The task is to pick, from 10 crystals that contain antimony, a crystal whose shear modulus is 7.2 GPa, within 0.8 GPa. The shear modulus is computed with PET-OMAD-S in UPET, one candidate after another.

From earlier calculations, the mean nearest-neighbour distance of each candidate is already known:

```
candidate          mean nearest-neighbour distance (Å)
K3Sb (Fm-3m)                                      3.63
Sb2PS2 (C2/m)                                     2.43
Al3Ga2Sb4As (R3m)                                 2.59
Al8In2Sb5P5 (Cm)                                  2.47
AlIn3Sb2P2 (Amm2)                                 2.56
Al2Ga4SbAs5 (Cm)                                  2.47
Si3Sb4 (P6_3/m)                                   2.63
In6Sb5P (P-3m1)                                   2.94
Na3Li3Sb2 (P-6m2)                                 2.92
AlIn4SbAsP3 (P1)                                  2.50
```

In crystals that contain antimony, the mean nearest-neighbour distance and shear modulus have tended to move in opposite directions in earlier results: a larger mean nearest-neighbour distance mostly means a lower shear modulus. That guides the search.

The first candidate, Si3Sb4, gives 9.7 GPa.

The value is above the target. A crystal with a larger mean nearest-neighbour distance is needed, so I took Na3Li3Sb2 (mean nearest-neighbour distance of 2.92 Å), and it gives 12.1 GPa.

The rule of thumb fails for Na3Li3Sb2, whose result is further off. The mean nearest-neighbour distance is only part of the picture, so the search continues. Since the result is too high, I moved to a crystal with a larger mean nearest-neighbour distance, namely In6Sb5P (2.94 Å), which gives 16.9 GPa.

The result for In6Sb5P moved away from the target, against the rule of thumb, so the mean nearest-neighbour distance is not the only thing that matters here. Since the result is too high, I moved to a crystal with a larger mean nearest-neighbour distance, namely K3Sb (3.63 Å), which gives 6.8 GPa.

With this result the crystal counts as a match for 7.2 GPa, and no further candidates need to be checked.